## Biaxial strain in the (001) plane needed for a given volume per atom in GaSb (zinc blende)

Runs with PBE in CP2K 2026.2 are used to find the biaxial strain in the (001) plane at which GaSb (zinc blende) reaches a volume per atom of 30.283 Å³. A deviation of up to 0.050 Å³ is accepted. Calculations can be done for -2, -1, 0 and +1 % and for no other setting.

A run at +1 % comes first. It gives 30.630 Å³. The value so far is too high. We know that stretching a crystal usually gives it more volume. This points to -1 % as the next setting. It gives 29.946 Å³. A straight line through the last two runs reaches the target at about 0.0 %. The nearest available setting is 0 %. It gives 30.291 Å³. This is within the tolerance of the target, 30.283 Å³. The search ends here, after three runs.